The question here is at which pressure the density of HfZnP2 (R3m) reaches 5.720 g/cm³, within 0.020 g/cm³. We answer it with calculations using PET-MAD-S 1.6 in UPET 0.3.1. Results can be looked up for the settings 0, 1, 2 and 4 GPa, but not for any intermediate setting.

At 0 GPa, the first run gives 5.632 g/cm³.

Given that the value is too low and that pressure raises the density, the appropriate next setting is 1 GPa. It yields 5.711 g/cm³. Since this is within the tolerance, the search is complete.